We now ask at which biaxial strain in the (001) plane the in-plane stress of Si2Ge (C2/m) reaches 4.45 GPa, to within 0.50 GPa, and we answer this with calculations using Tersoff in LAMMPS. We should keep in mind that runs are possible only at -3, -1.5, +1.5 and +3 %.

The search opens with a run at -1.5 %, which gives -2.66 GPa.

We know that more stretching needs more tensile stress. With the current value too low, this points us toward +1.5 %, and the run there gives 2.46 GPa.

A linear estimate from the last two runs places the target near +2.7 %. The nearest setting we can use is +3 %, and there the calculation gives 4.70 GPa.

The result therefore lies close enough to the target of 4.45 GPa, and we stop after three runs.